Task: among 11 sheets that contain indium, find one whose band gap is 0.921 eV, within 0.040 eV. The band gap comes from PBE+D3 calculations in CP2K, done one at a time. The table below gives the mean nearest-neighbour distance of every candidate, taken from earlier calculations.

```
candidate            form  mean nearest-neighbour distance (Å)
In2Se3       single layer                               2.7348
InBi2SbS6    single layer                               2.5869
In2SeS           2 layers                               2.6107
GaInTe2      single layer                               2.6651
InSe             2 layers                               2.6758
GaInSe2          2 layers                               2.5872
InBi3Te4SeS  single layer                               2.9383
GaInTeSe         2 layers                               2.6536
InBiSe3      single layer                               2.7906
In2TeSe          2 layers                               2.7694
GaInSeS      single layer                               2.5235
```

For sheets that contain indium, earlier results show that the band gap is mostly smaller where the mean nearest-neighbour distance is larger. This helps in choosing which candidate to try.

In2SeS is calculated first. The result is 1.099 eV. That is too high, so the next candidate has a larger mean nearest-neighbour distance: GaInTe2, with 2.6651 Å. It gives 1.411 eV. For GaInTe2 the value went the wrong way, contrary to the rule of thumb. The mean nearest-neighbour distance alone does not decide the outcome, and the search continues. Since the value is too high, InBiSe3 is chosen next for its larger mean nearest-neighbour distance, 2.7906 Å. It gives 0.660 eV. Joining the last two results by a straight line suggests a mean nearest-neighbour distance of about 2.7470 Å. In2Se3, at 2.7348 Å, is the nearest remaining candidate and gives 0.454 eV. The result for In2Se3 moved away from the target, against the rule of thumb. So the mean nearest-neighbour distance is not all that counts. The search goes on. Since the value is too low, InSe is chosen next for its smaller mean nearest-neighbour distance, 2.6758 Å. It gives 0.933 eV. This is the crystal the search was aiming for.